Finding the strain along the line at right angles to a shortest lattice vector under uniaxial stress that gives Mo2Se3S (single layer) the mean nearest-neighbour distance we want

Our task is to find the strain along the line at right angles to a shortest lattice vector under uniaxial stress at which Mo2Se3S (single layer) has a mean nearest-neighbour distance of 2.4750 Å, within 0.0006 Å. We shall do this by running PET-MAD-S 1.6 calculations in UPET 0.3.1. Each calculation has to use one of the settings listed here: -1, 0, +1 and +2 %.

We begin at 0 %, which gives 2.4686 Å.

So far the value is too low. Since stretching a crystal usually moves its atoms apart, the next setting to try is +1 %, which gives 2.4726 Å.

A straight line through the last two runs reaches the target at about +1.6 %. The nearest setting available is +2 %, which gives 2.4752 Å.

This is within the tolerance, so the search ends here.